## Finding a crystal with a set Debye temperature among crystals of three elements

The task is to find which of 9 crystals of three elements has a Debye temperature of 440.7 K, within 5.0 K. The Debye temperature is calculated for one candidate at a time, with BLYP in VASP. The table shows the volume per atom for each candidate. These values were obtained in earlier calculations.

| candidate | structure | volume per atom (Å³) |
|---|---|---|
| HfGeO4 | Cmmm | 11.63 |
| V2FeW | Heusler | 13.73 |
| LiZnAs | half-Heusler | 18.80 |
| BaZrO3 | cubic perovskite | 15.68 |
| LiZnP | half-Heusler | 16.74 |
| BaTaO3 | cubic perovskite | 14.60 |
| V2FeMo | Heusler | 13.58 |
| TiNbAl2 | P4/mmm | 17.14 |
| BaTiO3 | cubic perovskite | 13.57 |

Among crystals of three elements, a larger volume per atom mostly goes with a lower Debye temperature. The search uses this to pick candidates.

Candidate 1 is LiZnP, with a Debye temperature of 462.6 K.

Too high a value calls for a larger volume per atom. The next candidate is TiNbAl2, at 17.14 Å³. The result is 444.1 K.

This value is close enough to the target. No further crystal is checked.